Target: a lattice parameter a of 4.449 Å ± 0.001 Å for NbC (rock salt), by adjusting the share of C replaced by N. Calculations: PBEsol, VASP. Only the settings 0, 6.25, 12.5 and 25 % are available for runs.

A first run at 12.5 % yields 4.443 Å. The value is too low. With a single point the direction is unclear, so we try 6.25 %, which gives 4.445 Å.

The last step went the right way but not far enough, so the next run is at 0 %. It gives 4.448 Å. This is within the tolerance, so the search ends.

Below is the full list of runs described above, in chronological order.

```
share replaced (%)	a (Å)
12.5	4.443
6.25	4.445
0	4.448
```